In this example we wanted to know at which biaxial strain in the (001) plane the strain normal to the plane of Ga2InSbAs2 (Imm2) reached 2.105 %, within 0.200 %. We answered this with PET-OMat-S calculations in UPET 0.3.1. We restricted ourselves to -2, -1, +1 and +2 %, because no calculations could be carried out at any other setting.

We began with a run at -1 %, which gave 1.058 %.

We were too low at this stage. Since a crystal that is stretched in a plane usually gets thinner across it, we moved to -2 %, on the side that should correct this. That run gave 2.030 %.

Since this was close enough to the target of 2.105 %, no further runs were needed.